Search over 13 crystals that contain sulfur for a band gap of 2.35 eV, to within 0.20 eV. Calculations: HSE06 in VASP 6.6.1, one crystal at a time. The crystal structures used here come from relaxations done with PBE.

Candidates with their known mean atomic mass:

| candidate | structure | mean atomic mass (u) |
|---|---|---|
| Mg5Te2S3 | I-4m2 | 47 |
| ScTaPb2S6 | Fm-3m | 83 |
| CdSO4 | Pmn2_1 | 35 |
| Zn3CdSe2S2 | P3m1 | 66 |
| Cd3TeSeS | Imm2 | 96 |
| MgS | wurtzite | 28 |
| Zn4SO3 | P-43m | 43 |
| Pb5Te3SeS | I4mm | 153 |
| CaSO4 | F-43m | 23 |
| CuBiS2 | Pnma | 84 |
| PbS | P6_3mc | 120 |
| Mg4TeSeS2 | P3m1 | 46 |
| Hg5TeSe2S2 | I-4m2 | 135 |

Guide for the search: among crystals that contain sulfur, the mean atomic mass and the band gap have mostly moved in opposite directions in earlier results, a higher mean atomic mass going with a smaller band gap. Began with Mg5Te2S3 and got 2.78 eV. Since the last result is too high, tried Zn3CdSe2S2 (a higher mean atomic mass, 66 u) and got 2.27 eV. Match found: this is the crystal that was looked for. Search closed.